To find the crystal among 10 crystals of space group R3m whose minimum direct gap is 1.9 eV, within 0.1 eV, the candidates were calculated one by one with Quantum ESPRESSO at the PBEsol level.

Earlier calculations provide the formation energy of all the candidates, and these values are collected in the following table.

```
candidate    formation energy (eV/atom)
Cd2SnPb2S5                       -0.527
YAsO3                            -2.443
MgCdTe2                          -0.593
Ge4PbTe2Se3                      -0.221
HfTiPb2O6                        -2.511
Al7Sb4P3                         -0.236
Ti4NiPt3Ge4                      -0.841
ZnAlAsS                          -0.624
ZnHg2PbTe4                       -0.149
MgHg2PbTe4                       -0.269
```

Previous results for crystals of space group R3m reveal a tendency for a higher formation energy to accompany a smaller minimum direct gap, and the candidates were chosen with this in mind.

1. Starting with Cd2SnPb2S5, the minimum direct gap comes out as 0.6 eV.
2. Since the result is too low, I chose a crystal with a lower formation energy next, namely Ti4NiPt3Ge4 (-0.841 eV/atom), and it gives 1.2 eV.
3. This is too low, so the next candidate should have a lower formation energy: YAsO3, with a formation energy of -2.443 eV/atom, which gives 4.4 eV.

Because none of the untried candidates has a formation energy between -2.443 eV/atom and -0.841 eV/atom, which is where the results and the search rule place the wanted crystal, we stopped after three runs. The closest value belonged to Ti4NiPt3Ge4, namely 1.2 eV.